At what biaxial strain in the (001) plane does the volume per atom of NbWMo2 (P2/m) reach 16.08 Å³, within 0.03 Å³? We answer this with PBE calculations in ABINIT 10.8.3. The calculations can be done at -2, -1, 0, +1 and +2 %. No other settings are available.

Our first setting is 0 %. It gives 16.38 Å³. With the value too high, we look to what we know: stretching a crystal usually gives it more volume. This points to -1 %, which gives 16.22 Å³. Using a straight line through the last two runs, we expect the target near -1.9 %. The closest setting is -2 %, and it gives 16.06 Å³. The search ends here, after three runs, since this result meets the target within the tolerance.